## CdZnS2 (P3m1): the biaxial strain in the (0001) plane that gives a wanted mean nearest-neighbour distance

At which biaxial strain in the (0001) plane does the mean nearest-neighbour distance of CdZnS2 (P3m1) reach 2.4520 Å, within 0.0010 Å? Calculations with PBE in VASP answer this. The possible settings are 0, +1.5, +3 and +4.5 %, and no others.

A first calculation at +1.5 % yields 2.4356 Å. The current value is too low. Stretching a crystal usually moves its atoms apart, so +4.5 % is the next choice, and it gives 2.4526 Å. With 2.4526 Å at +4.5 %, the target of 2.4520 Å is met after two runs.